# A target substitution energy among molybdenum-doped crystals

We searched 11 molybdenum-doped crystals for a substitution energy of 0.869 eV (tolerance 0.100 eV), calculating one candidate after another with PBE in Quantum ESPRESSO 7.5. The change in volume per atom of each candidate is already known from earlier calculations:

\begin{tabular}{lrrr}
\hline
candidate & crystal structure & defect & change in volume (\%) \\
\hline
TaNbO5 & Pm & Mo-doped, cell of 28 atoms & -0.39 \\
TiTa2NiO8 & Imm2 & Mo-doped, cell of 36 atoms & -0.90 \\
Li2NbBiO6 & R3 & Mo-doped, cell of 40 atoms & 0.46 \\
Ru3Re & P6\_3/mmc & Mo-doped, cell of 24 atoms & 0.25 \\
Ta2NbSiC2 & I4mm & Mo-doped, cell of 30 atoms & -0.62 \\
VO & R-3m & Mo-doped, cell of 32 atoms & 0.53 \\
TiCoNiSi3 & R3m & Mo-doped, −1\% biaxial strain in the (0001) plane, cell of 24 atoms & -0.46 \\
TaNO & P2\_1/c & Mo-doped, cell of 24 atoms & -0.54 \\
Mn4Al11 & P-1 & Mo-doped, cell of 30 atoms & 2.21 \\
Ti & hcp & Mo-doped, cell of 36 atoms & -0.36 \\
V & bcc & Mo-doped, cell of 32 atoms & 0.46 \\
\hline
\end{tabular}

Earlier results for molybdenum-doped crystals suggest that the substitution energy is mostly lower where the change in volume per atom is larger, and the search uses this as a guide.

We began with Mo-doped Ru3Re, which gives 0.050 eV.

The value is too low, so the next candidate, Mo-doped Ti, has a smaller change in volume per atom (-0.36 %). It yields 0.598 eV.

A straight line through the last two results puts the target at a change in volume per atom of about -0.66 %. Of those left, Mo-doped Ta2NbSiC2 comes nearest (-0.62 %), and it gives 0.836 eV.

That identifies the crystal sought, and no further candidates are needed.